Which of 12 crystals that contain potassium has a band gap of 0.6 eV, to within 0.1 eV? The band gap is obtained candidate by candidate from PBE calculations in FLEUR. The calculations start from structures that had already been relaxed with PBEsol.

The candidates and their previously known mean atomic mass are as follows.

| candidate | mean atomic mass (u) |
|---|---|
| CsKCl2 (P4/mmm) | 61 |
| K2BaSnO4 (C2/m) | 50 |
| KTaO3 (cubic perovskite) | 54 |
| KAg2Cl3 (Immm) | 60 |
| K4HgAs2 (R-3m) | 72 |
| K2Na2I2O (I4/mmm) | 56 |
| K2TaNbO6 (Pmm2) | 45 |
| KNa2CuO2 (I4mm) | 30 |
| KTiCuN2 (P-4m2) | 36 |
| KAlO2 (Fd-3m) | 25 |
| K2AgBiSb2 (P-4m2) | 106 |
| Rb2KAu3Sb2 (R-3m) | 131 |

Among crystals that contain potassium, a higher mean atomic mass has in earlier results mostly gone together with a smaller band gap, and the selection follows this relation.

For the first candidate, CsKCl2, the calculation gives 4.7 eV. This is too high, so a crystal with a higher mean atomic mass is taken next: K2AgBiSb2, whose mean atomic mass is 106 u. It gives 0.0 eV. A result below the target calls for a crystal with a lower mean atomic mass. The next candidate, K4HgAs2 (72 u), gives 0.8 eV. The search ended without a match. The results so far and the rule that guided the search place the wanted crystal at a mean atomic mass between 72 u and 106 u, but none of the untried candidates lies in that range. The closest result was that of K4HgAs2, at 0.8 eV.